The question is at which biaxial strain in the (0001) plane the density of CaAgGe (P-62m) reaches 5.639 g/cm³, within 0.005 g/cm³. Calculations with rSCAN in VASP 6.6.1 answer it. Runs are available only at 0, +0.5, +1 and +1.5 %.

At 0 %, the first run gives 5.700 g/cm³.

The next run uses +1 % and gives 5.636 g/cm³. This choice follows from the last result, which was too high, and from the fact that stretching a crystal usually lowers its density.

This meets the target of 5.639 g/cm³ within the tolerance. The search is complete.